The task is to find the pressure at which the density of states near the Fermi level of LaFeS3 (R3m) reaches 0.597 states/eV per atom, within 0.005 states/eV per atom. Calculations with PBE in SIESTA answer it. The search is limited to 0, 1.5, 3, 4.5 and 6 GPa. Runs cannot be made at any other setting.

First run: at 0 GPa, the value is 0.520 states/eV per atom. The first run used the setting at one end of the range. Its value was too low. Only settings on one side remain. The next run uses 1.5 GPa. It gives 0.548 states/eV per atom. The last two runs define a straight line. It meets the target near 4.1 GPa. The run is made at 4.5 GPa, the nearest setting, and gives 0.595 states/eV per atom. This lies within the tolerance. The search took three runs.

The following table gathers every run from the text. Each appears in the order it was made.

```
pressure (GPa)  DOS within 0.4 eV of the Fermi level (states/eV per atom)
0                                                                   0.520
1.5                                                                 0.548
4.5                                                                 0.595
```